# Screening crystals of space group C2 that contain oxygen for a set value of longitudinal speed of sound

The task is to find, among 11 crystals of space group C2 that contain oxygen, one with a longitudinal speed of sound of 2.3 km/s within 0.2 km/s. The longitudinal speed of sound is calculated with MACE-MPA-0 in MACE 0.3.16, candidate by candidate.

Earlier calculations have already provided the volume per atom of every candidate:

```
candidate    volume per atom (Å³)
TiGe2O6                     16.33
MgZn3Si4O12                 11.63
Tl3Cu5O4                    18.97
Zr2GeO6                     21.46
YInSi2O7                    12.91
Li4ZrHfO6                   10.31
Mg2Zn3CdO6                  12.98
LaYTaNbO8                   13.46
Mg3ZnGe4O12                 11.41
ScInSi2O7                   12.19
La3Y3Ta2O14                 14.60
```

The choice is guided by earlier results for crystals of space group C2 that contain oxygen: there, a larger volume per atom mostly means a lower longitudinal speed of sound.

The first calculation, for Li4ZrHfO6, gives 6.0 km/s.

Above target. The next candidate, Tl3Cu5O4, has a larger volume per atom of 18.97 Å³ and gives 2.2 km/s.

The target of 2.3 km/s is met, and the search ends with this crystal.